## Searching crystals that contain lanthanum for one with the wanted formation energy

I looked for one of 10 crystals that contain lanthanum with a formation energy of −2.90 eV/atom within 0.10 eV/atom, calculating the candidates one by one with PBEsol in CP2K.

Here are the volumes per atom of the candidates, as known from previous calculations:

\begin{tabular}{lr}
\hline
candidate & volume per atom (Å³) \\
\hline
La2LuY3O9 (P3m1) & 14.17 \\
La2In8Ir (P4/mmm) & 24.74 \\
LaIr2Si2 (I4/mmm) & 17.38 \\
LaIrSi3 (I4mm) & 18.01 \\
LaVO4 (I4\_1/amd) & 15.11 \\
RbLaSn2O6 (P4/mmm) & 14.05 \\
La2TaNbO8 (P2) & 13.64 \\
La3Co2 (R-3) & 24.11 \\
La2Hg3Pt3 (Amm2) & 22.36 \\
La2ScAlO6 (R-3) & 12.03 \\
\hline
\end{tabular}

Past results for crystals that contain lanthanum show the volume per atom and formation energy rising together for the most part, with a larger volume per atom generally meaning a higher formation energy. That shaped the order of the search.

1. The search began with La2Hg3Pt3, giving −0.62 eV/atom.
2. Since the result is above the target, I picked LaVO4, whose volume per atom is smaller, at 15.11 Å³. It came out at −3.05 eV/atom.
3. With the result too low, I turned to LaIr2Si2, which has a larger volume per atom (17.38 Å³), and obtained −1.01 eV/atom.

I've come to the end of the search without finding a match. Going by the results so far and the rule we've been searching by, the crystal we want should have a volume per atom between 15.11 Å³ and 17.38 Å³, but none of the candidates I haven't yet tried falls in that range. Over three runs in all, the nearest I got was LaVO4, at −3.05 eV/atom.